Sought: the thickness of a film with (110) faces that gives PbTe (rock salt) a surface energy of 0.399 J/m² ± 0.005 J/m². Method: LDA. Program: GPAW. Calculations are available only at 4.5, 9, 13.5 and 18.1 Å.

Run 1: 4.5 Å, result 0.330 J/m².

The value from the first run, taken at the outermost setting, was too low. This left one side of the range open, and 13.5 Å was tried next, with the result 0.425 J/m².

Since the results at 4.5 Å and 13.5 Å bracket the target, 9 Å is tried next and gives 0.397 J/m².

The deviation from the target 0.399 J/m² is within the tolerance, so the search stops here.

All runs described above are listed below in the order in which they were carried out.

| thickness (Å) | surface energy (J/m²) |
|---|---|
| 4.5 | 0.330 |
| 13.5 | 0.425 |
| 9 | 0.397 |